We had 13 crystals of four elements and wanted one with a formation energy of -0.330 eV/atom, give or take 0.070 eV/atom. Each candidate took its own r2SCAN calculation in VASP, one after the other. Here is the mean nearest-neighbour distance for each candidate, as known from earlier calculations.

```
candidate,mean nearest-neighbour distance (Å)
HfNi4AsP (Cmmm),2.3144
HfNb2V2N5 (R3m),2.1439
Li6VBr2Cl6 (Fm-3m),2.5546
TlFeAg2S4 (I-4),2.3766
ZrTi2NbN4 (P4/mmm),2.1573
Cs4Pb4I9Br3 (Pm),3.2904
Mg2Hg2Te3S (Pmm2),2.6548
Ca3CdC4O12 (P-1),1.4986
NaCdBO3 (C2/c),1.7235
ZnAg2SiTe4 (I-4),2.6169
AuPd2SnSb (P3m1),2.7209
Hg3SnTe2Se2 (Pmmm),2.9564
Y2ScInN4 (R3m),2.3525
```

Among crystals of four elements, earlier results showed a larger mean nearest-neighbour distance mostly going with a higher formation energy, and that guided which candidate we picked.

First up was HfNb2V2N5. Its formation energy was -1.301 eV/atom. To bring the value up, the next pick had a larger mean nearest-neighbour distance. It was AuPd2SnSb, whose mean nearest-neighbour distance was 2.7209 Å, and the result was -0.287 eV/atom. That matched the target of -0.330 eV/atom, and the search ended after two runs.